Which of 8 crystals with the zinc-blende structure has a volume per atom of 13.79 Å³, within 0.30 Å³? The volume per atom was calculated with optB86b-vdW in VASP, one candidate at a time. We already know the mean atomic mass for all candidates, as shown below.

```
candidate  mean atomic mass (u)
GaAs                      72.32
GaF                       44.36
HgTe                     164.09
GaSb                      95.74
HgSe                     139.78
BeTe                      68.31
BAs                       42.87
HgS                      116.33
```

Within crystals with the zinc-blende structure, the mean atomic mass and the volume per atom have mostly risen together in earlier results: a higher mean atomic mass, a larger volume per atom. That helps decide where to look.

The search begins with HgSe, which gives 29.95 Å³. That is too high, so a crystal with a lower mean atomic mass comes next: BAs, with a mean atomic mass of 42.87 u. It gives 13.90 Å³. That matches the target of 13.79 Å³, and the search ends with this crystal.